**Searching crystals that contain aluminium for a target effective hole mass**

This search looks for an effective hole mass of 0.123 mₑ, within 0.030 mₑ, among 14 crystals that contain aluminium. Each candidate is calculated in turn with r2SCAN in VASP.

The table gives the band gap of the candidates, taken from earlier calculations.

\begin{tabular}{lr}
\hline
candidate & band gap (eV) \\
\hline
Al5InN6 (P3m1) & 1.86 \\
ScAlIn2N4 (I-4m2) & 1.31 \\
AlAgSnTe4 (I-4) & 0.90 \\
AlIn3Ag4Te8 (C2) & 0.77 \\
CsAlF4 (I-4m2) & 7.67 \\
Al2CO (P-4m2) & 1.40 \\
ScAl3N4 (Pm-3m) & 2.58 \\
AlCdCuHgSe4 (I-4) & 0.44 \\
AlB2As2P (P3m1) & 1.02 \\
Zn2AlCuTe4 (Ama2) & 1.06 \\
Al2GaIn2SbAs4 (Cm) & 0.84 \\
Al3GaP4 (Amm2) & 1.91 \\
YScAlInN4 (Cm) & 1.86 \\
Al2GaInSb4 (P-42m) & 0.60 \\
\hline
\end{tabular}

The choice of candidates follows a trend in earlier results for crystals that contain aluminium. There, a larger band gap mostly comes with a larger effective hole mass.

We start with AlAgSnTe4, which gives 0.265 mₑ. The value lies above the target, so we move to a smaller band gap. AlIn3Ag4Te8 has 0.77 eV and gives 0.197 mₑ. The result is too high. We therefore pick a crystal with a smaller band gap: Al2GaInSb4, at 0.60 eV. It gives 0.134 mₑ. This lies within the tolerance, so this crystal is the one looked for.